## Choosing the pressure at which B2PN (P-6m2) attains a required density

For B2PN (P-6m2), which pressure gives a density of 2.560 g/cm³, within 0.010 g/cm³? We answer this with calculations in VASP 6.6.1, using PBE+D3(BJ). Runs are possible at 0, 1.5, 3, 4.5 and 6 GPa and at no other settings.

Starting at 0 GPa, we obtain 2.281 g/cm³.

As things stand the result is too low. We know that pressure raises the density, and this points towards 1.5 GPa. That setting gives 2.385 g/cm³.

A linear estimate from the last two runs puts the target at roughly 4.0 GPa. We therefore run at 4.5 GPa, the closest available setting, and obtain 2.528 g/cm³.

That was a move in the right direction, though not a large enough one. Going further, to 6 GPa, gives 2.585 g/cm³.

The search ends without a setting that fits. Between 4.5 GPa and 6 GPa, which sit next to each other among the available settings, the results bracket 2.560 g/cm³ but both miss the tolerance. The nearer one is 6 GPa, giving 2.585 g/cm³, and a straight-line estimate places the target at about 5.3 GPa.